Among 8 crystals that contain gallium, one with a shear modulus of 51.86 GPa (tolerance 3.00 GPa) is sought. Each candidate is calculated in turn at the SevenNet-l3i5 level in SevenNet 0.13.0.

Values of formation energy for each candidate, from earlier calculations, are listed below.

```
candidate           formation energy (eV/atom)
Al10GaInN12 (C2/m)                       −0.96
GaSbO4 (P3_121)                          −1.39
Al2Ga3AsP4 (R3m)                         −0.49
Sr2NbGaO6 (P4/mmm)                       −2.61
AlGa2In2Sb5 (Imm2)                       −0.13
ScAlGaInO6 (Cm)                          −2.48
Al3Ga3As2P4 (Pmm2)                       −0.50
GaAuTe2 (P4/mmm)                         −0.13
```

For crystals that contain gallium, earlier results indicate that a higher formation energy mostly goes with a lower shear modulus. The next candidate is chosen on this basis.

Sr2NbGaO6 is calculated first and gives 86.07 GPa. Above target. Next is GaSbO4, with a higher formation energy (−1.39 eV/atom). Result: 12.25 GPa. Too low. Moving to a lower formation energy, the next run is ScAlGaInO6 (formation energy −2.48 eV/atom), with a result of 62.97 GPa. Search status: closed, no match. Expected formation energy of the wanted crystal: −2.48 eV/atom to −1.39 eV/atom, as inferred from the completed runs and the search rule. Untried candidates in this interval: none. Closest result: ScAlGaInO6, with 62.97 GPa.